Matching a required ionisation energy within films that contain zinc

The search covers 11 films that contain zinc, and ends when a candidate with an ionisation energy of 5.1 eV, within 0.1 eV, is found. Each RPBE calculation is done in SIESTA. Before these calculations, the structures had been relaxed using PBEsol.

Previously calculated values of the band gap are as follows for each candidate.

```
candidate       crystal structure    film  band gap (eV)
ZnGeN2(010)                P2_1/c   9.6 Å           1.69
Mg5ZnO6(100)                 C2/m  12.7 Å           3.57
ZnCdHgTe3(100)               Imm2   4.5 Å           2.07
ZnSnN2(11-20)                P3m1   3.4 Å           1.10
MgZn3S4(11-20)               P3m1   7.7 Å           3.35
BaZnF4(110)                Cmc2_1   8.0 Å           5.32
NaZnSb(100)                P4/nmm  11.0 Å           0.17
MgZn3O4(010)                   Cm   4.9 Å           2.21
Mg4ZnO5(001)                 Immm  14.9 Å           2.01
ZnSiN2(11-20)                R-3m   7.1 Å           0.39
ZnHgSeS(11-20)               P3m1  10.1 Å           1.41
```

Earlier results for films that contain zinc show that those with a larger band gap mostly have a higher ionisation energy, which guides the choice of candidate. The search starts with ZnGeN2(010), which gives 5.6 eV. The value is above the target. The next candidate has a smaller band gap: ZnSnN2(11-20), at 1.10 eV, which gives 5.2 eV. This crystal is therefore the one that was looked for, and no further candidates need checking.